### Finding the biaxial strain in the (11-20) plane that gives Ge2SnTe2Se (P-3m1) a chosen mean nearest-neighbour distance

We want to find the biaxial strain in the (11-20) plane at which Ge2SnTe2Se (P-3m1) has a mean nearest-neighbour distance of 2.945 Å, within 0.001 Å. To find it, we use calculations with PBEsol, carried out in SIESTA. Calculations are available only at the following settings: 0, +1, +2 and +3 %.

Our starting point is +2 %, which gives 2.956 Å. The value so far is too high. Since stretching a crystal usually moves its atoms apart, the next setting should lie on the side this indicates, so we try 0 %. It gives 2.945 Å. This is within the tolerance of the target, so the search ends here.